The aim was to find the strain along [0001] under uniaxial stress at which the volume per atom of PbTe (NiAs type) reached 35.55 Å³, within 0.02 Å³. This was answered with r2SCAN calculations in VASP 6.6.1. Only the settings -2, -1, 0, +1 and +2 % were available for the runs.

At 0 %, the first run gave 35.46 Å³.

With the value so far too low, the search moved to the side indicated by the physics, because stretching a crystal usually gives it more volume. The run at +2 % gave 35.62 Å³.

A linear estimate from the last two runs put the target at about +1.1 %. The run was made at +1 %, the nearest available, and gave 35.54 Å³.

This was close enough to 35.55 Å³, and the search was closed after three runs.